Looking for a formation energy of -0.78 eV/atom within 0.10 eV/atom among 8 crystals that contain vanadium, calculating one candidate at a time with PBEsol in VASP. Each candidate's mean nearest-neighbour distance is known from previous calculations and listed below.

| candidate | structure | mean nearest-neighbour distance (Å) |
|---|---|---|
| VMoO5 | I4mm | 1.8053 |
| ScVO4 | Cmcm | 1.7695 |
| V2GaBiO8 | P-1 | 1.8151 |
| NbVO4 | Pbcn | 1.9583 |
| V3Si | P6_3/mmc | 2.5818 |
| Y2V2AlSb | Amm2 | 2.7664 |
| VCrB2 | Cm | 1.9684 |
| V2GeSn | R3m | 2.3928 |

In earlier results for crystals that contain vanadium, those with a larger mean nearest-neighbour distance mostly showed a higher formation energy. So we lean on the mean nearest-neighbour distance when choosing.

Starting with V2GaBiO8: -2.07 eV/atom. That falls short. Trying a larger mean nearest-neighbour distance with V2GeSn (2.3928 Å) gives 0.43 eV/atom. The last result is above the target, so the search moves to a smaller mean nearest-neighbour distance. VCrB2, with 1.9684 Å, gives -0.74 eV/atom. That settles it: this is the crystal we were looking for.